# Finding the strain along [0001] under uniaxial stress at which Ga3InO6 (R3) reaches a target minimum direct gap

Here the strain along [0001] under uniaxial stress is varied until the minimum direct gap of Ga3InO6 (R3) comes to 2.34 eV, allowing 0.01 eV either way. Each run is an LDA calculation in GPAW. Before these calculations, the structures had been relaxed with a different method, PBEsol. Of all the settings one might want, only -1.5, -0.75, 0, +0.75 and +1.5 % can actually be computed.

The first calculation is at 0 % and yields 2.27 eV. That is too low, and from one run alone it is not clear which way to go, so a second run is made at +0.75 %. It gives 2.23 eV. The linear estimate from the last two runs is about −1.31 %. The nearest setting I can use is −1.5 %, and it gives 2.34 eV. This result is close enough to 2.34 eV, and the search ends after three runs.